This search covers 12 crystals of four elements and looks for a Young's modulus of 314 GPa within 10 GPa, using PET-MAD-S 1.6 as implemented in UPET for one candidate after another.

The table below lists the volume per atom of each candidate, taken from earlier calculations.

| candidate | structure | volume per atom (Å³) |
|---|---|---|
| Ga2InSb2P | I-4m2 | 27.671 |
| TiNbRu2O8 | P2/m | 10.817 |
| Al2Ga2BiSb3 | Pmm2 | 29.949 |
| Al3In3Sb5P | P3m1 | 30.531 |
| Ta2W2MoN5 | P3m1 | 10.387 |
| Ca4Si6BC | R3 | 17.977 |
| Zn4Te2SeS | Cm | 24.739 |
| CdSn2PbS4 | P4/mmm | 24.213 |
| AlGa2In3P6 | Cm | 22.929 |
| Sc2AlInN4 | Imma | 10.920 |
| Zr2Ge2PCl | P4mm | 18.357 |
| Ca3Hf3Ge2C2 | P-4m2 | 19.499 |

Earlier results tell us that for crystals of four elements, the Young's modulus is mostly lower when the volume per atom is larger. That guides the choice here.

1. We start with AlGa2In3P6, which gives 100 GPa.
2. To bring the value up we choose a smaller volume per atom: Ta2W2MoN5 has 10.387 Å³ and gives 315 GPa.

That is close enough to 314 GPa, and this crystal is the one we were after.